**Selecting among sheets that contain oxygen by their electron affinities**

This search targets an electron affinity of 6.412 eV (within 0.200 eV) among 8 sheets that contain oxygen. I calculate candidates one by one with PBE+D3(BJ) in GPAW 26.7.0.

The table gives the band gap of every candidate, as obtained in earlier calculations.

```
candidate           form  band gap (eV)
Bi4BrCl3O4      2 layers          2.497
MgH2O2      single layer          3.326
PbO             4 layers          1.824
ZrP2H2O6        2 layers          4.325
CdMoTeO6    single layer          3.228
ZrMo2O8     single layer          3.262
AlHO2           2 layers          4.458
NiPtO4          2 layers          0.567
```

Earlier results for sheets that contain oxygen show that those with a larger band gap mostly have a smaller electron affinity. I use this trend to guide the choice of the next candidate.

ZrP2H2O6 is calculated first and gives 2.216 eV.

The result falls short of the target. I therefore choose PbO, whose band gap is smaller at 1.824 eV, and obtain 2.782 eV.

With the result below the target, I move to NiPtO4, whose band gap of 0.567 eV is smaller. The calculation gives 6.711 eV.

I conclude the search after three runs without finding the wanted crystal. The search rule, together with the computed values, places the required band gap between 0.567 eV and 1.824 eV, and none of the candidates not yet tried lies there. Of all results, the value for NiPtO4, 6.711 eV, came closest.